The aim is to find the share of Zr replaced by Hf that gives ZrAl3 (I4/mmm) a lattice parameter c of 17.2026 Å, to within 0.0060 Å. We run calculations with r2SCAN in VASP 6.6.1 to find it. The runs are limited to 0, 25, 50 and 75 %.

The first result, at 25 %, is 17.1650 Å.

The value is too low. With only one run, we do not know which direction helps. We try 0 % next and get 17.2031 Å. This result is within the tolerance. The search took two runs in total.